# Candidates from crystals that contain germanium with a prescribed mean nearest-neighbour distance

This section describes a search among 8 crystals that contain germanium for a mean nearest-neighbour distance of 2.53 Å (tolerance 0.03 Å). Candidates were calculated sequentially with optB88-vdW in CP2K 2026.2.

The mean atomic mass of each candidate is already known and is listed below.

| candidate | structure | mean atomic mass (u) |
|---|---|---|
| Mg2GeO4 | spinel | 26.5 |
| Si6GeSnC6 | R3m | 30.9 |
| Zn2SiGeP4 | I-4 | 44.4 |
| SiGe3SnPbN8 | Pm | 48.9 |
| SiGe | P-6m2 | 50.4 |
| ZrTiGe2O6 | R3m | 38.0 |
| GeSnBi2Te5 | R3m | 138.6 |
| Pt4SiGe3 | Pm | 128.3 |

Earlier results for crystals that contain germanium show that those with a higher mean atomic mass mostly have a larger mean nearest-neighbour distance, and this trend was used to guide the choice of candidates.

We began with SiGe3SnPbN8, obtaining a mean nearest-neighbour distance of 1.87 Å. As the result falls short of the target, we turned to Pt4SiGe3, whose mean atomic mass is higher (128.3 u). The calculated value is 2.49 Å. From the last two results, a linear estimate gives a mean atomic mass of approximately 133.4 u. Among the candidates not yet calculated, GeSnBi2Te5 (138.6 u) is nearest, and its value is 3.06 Å. After three runs, the search was stopped without a match. On the basis of the results obtained and the rule used to guide the search, the crystal sought should have a mean atomic mass between 128.3 u and 138.6 u, but none of the untried candidates falls within this range. The closest value found was that of Pt4SiGe3, at 2.49 Å.